A lattice parameter a of 4.22 Å, to within 0.07 Å, is sought among 13 crystals with the rock-salt structure. Each candidate in turn is calculated with optB88-vdW in SIESTA.

The search is guided by the mean atomic mass, known for all candidates and given below.

| candidate | mean atomic mass (u) |
|---|---|
| CaSe | 59.5 |
| ScS | 38.5 |
| KH | 20.1 |
| TaC | 96.5 |
| HfN | 96.2 |
| HfC | 95.3 |
| NbC | 52.5 |
| TiN | 30.9 |
| BN | 12.4 |
| YSe | 83.9 |
| TiC | 29.9 |
| BaSe | 108.2 |
| MgO | 20.2 |

For crystals with the rock-salt structure, previous results indicate that the mean atomic mass and the lattice parameter a tend to rise together, a higher mean atomic mass mostly accompanying a larger lattice parameter a. The next candidate is chosen with this in mind.

The search starts with CaSe, which gives 5.94 Å. This is too high, so the next candidate has a lower mean atomic mass: BN, with 12.4 u. It gives 3.53 Å. A straight line through the last two results puts the target at a mean atomic mass of about 25.9 u. Of the candidates left, TiC comes closest (29.9 u), and it gives 4.34 Å. Too high, so the search moves to a lower mean atomic mass. MgO, at 20.2 u, yields 4.26 Å. The crystal sought has therefore been found, after four runs.